At which pressure does the minimum optical phonon frequency of Mg3Sb2 (P-3m1) come to 79.48 cm⁻¹, within 0.40 cm⁻¹? We settle this by calculations with PBEsol in VASP 6.6.1. Calculations are available only at the following settings: 0, 1, 2, 3 and 4 GPa.

At 3 GPa, the first run gives 81.84 cm⁻¹. Being above the target, this result calls for a second run to find the trend. At 1 GPa we obtain 77.52 cm⁻¹. From a linear estimate based on the last two runs, the target should be reached near 1.9 GPa. The closest setting we can use is 2 GPa, and it yields 79.76 cm⁻¹. Since this agrees with 79.48 cm⁻¹ within the tolerance, the search is complete after three runs.